Finding a target minimum direct gap among crystals of space group P3m1

Among 11 crystals of space group P3m1, we look for one that reaches a minimum direct gap of 1.48 eV, within 0.09 eV, calculating each candidate with PW91 in FLEUR. The crystal structures come from an earlier relaxation with PBEsol.

Each candidate comes with a known mean atomic mass, as listed below:

| candidate | mean atomic mass (u) |
|---|---|
| Al3GaSb4 | 79.7 |
| ZnHgS2 | 82.5 |
| NaAgB2H8 | 13.4 |
| ScInN2 | 46.9 |
| MgHgSe2 | 95.7 |
| CuAgB2H8 | 16.8 |
| ZnCdTeSe | 96.1 |
| MgZnPbS3 | 65.5 |
| Zn3Pb3Se5S | 103.7 |
| Zn2TeSe | 84.3 |
| MgZn3O4 | 35.6 |

The choice follows a trend from earlier results for crystals of space group P3m1: those with a higher mean atomic mass mostly have a smaller minimum direct gap. A first calculation for Zn3Pb3Se5S yields 0.78 eV. Too low, so we pick a crystal with a lower mean atomic mass, namely ZnHgS2 at 82.5 u. It yields 0.46 eV. The value for ZnHgS2 moves the wrong way. Clearly the mean atomic mass is not all that counts. Since the value is too low, we choose ScInN2, with a lower mean atomic mass of 46.9 u. The calculation gives 1.50 eV. With this result, the search has found the crystal it needs.